## Which of the crystals that contain selenium has the wanted minimum optical phonon frequency

The task is to find a crystal with a minimum optical phonon frequency of 21 cm⁻¹, within 2 cm⁻¹, among 9 crystals that contain selenium. Calculations run one by one with PBEsol in GPAW 26.7.0.

For each candidate, the volume per atom is already known from earlier calculations. The values are:

| candidate | structure | volume per atom (Å³) |
|---|---|---|
| CdPbSe2 | Pmn2_1 | 26.18 |
| Zn2TeSe | P3m1 | 25.06 |
| InTlSe2 | I4/mcm | 26.97 |
| Zn3Te2Se | P3m1 | 25.95 |
| MgZnSe2 | P3m1 | 24.25 |
| Sr3SeO2 | P-3m1 | 20.63 |
| Rb2Se | antifluorite | 41.82 |
| AlGaCu2Se4 | I-4 | 21.56 |
| RuTeSe | Pmn2_1 | 20.14 |

Earlier results for crystals that contain selenium show a trend. Those with a larger volume per atom mostly have a lower minimum optical phonon frequency. This guides the choice of the next candidate.

Starting candidate: AlGaCu2Se4, with 61 cm⁻¹. That is too high. Next comes a crystal with a larger volume per atom: InTlSe2, at 26.97 Å³. It gives 18 cm⁻¹. A straight line through the last two results puts the target at a volume per atom of about 26.59 Å³. CdPbSe2 comes nearest among those left, at 26.18 Å³. It gives 32 cm⁻¹. Search ended without a match. From the results so far and the search rule, the wanted crystal should have a volume per atom between 26.18 Å³ and 26.97 Å³. No untried candidate has a volume per atom in that range. Closest result: InTlSe2, at 18 cm⁻¹.